Which share of Mo replaced by W yields a Young's modulus of 406.2 GPa (within 4.0 GPa) for Mo (bcc)? We answer with PBEsol calculations in the unnamed plane-wave code. The set of possible settings consists of 0, 25, 50, 75 and 100 % and nothing in between.

A first run at 75 % returns 386.0 GPa. That is too low, and one run does not show which way to go, so we try 100 %. It gives 404.3 GPa. This matches the target 406.2 GPa within the tolerance, so no further run is needed. The search uses two runs.